### Screening of sheets that contain tantalum for work function

For 12 sheets that contain tantalum, the question is which one reaches a work function of 5.942 eV within 0.040 eV. One candidate after another is calculated with PBE+D3(BJ), using GPAW 26.7.0. For each candidate, the mean nearest-neighbour distance is known from earlier calculations and is given here.

```
candidate                           form  mean nearest-neighbour distance (Å)
Ta3Br8                          2 layers                                 2.63
HfTaSe2S2                   single layer                                 2.53
TaWSe2S2                    single layer                                 2.48
TaSbSe4                         2 layers                                 2.62
TaNbPdSe6                   single layer                                 2.53
TaSe2      turned 180°, Se over a hollow                                 2.60
TaNbO4                      single layer                                 2.03
ZrTaS4                      single layer                                 2.49
TaS2              turned 180°, S over Ta                                 2.47
Ta2Se3S                         2 layers                                 2.53
ZrHfTaS6                        2 layers                                 2.50
Ta2PdSe6                    single layer                                 2.53
```

Previous results show a trend within sheets that contain tantalum: a larger mean nearest-neighbour distance mostly goes with a smaller work function. The search uses this to choose. The search starts with Ta2PdSe6, whose work function is found to be 5.112 eV. Too low a result leads to TaS2, a candidate with a smaller mean nearest-neighbour distance (2.47 Å). The calculation gives 5.951 eV. Since its value falls within the tolerance, this crystal is the one sought.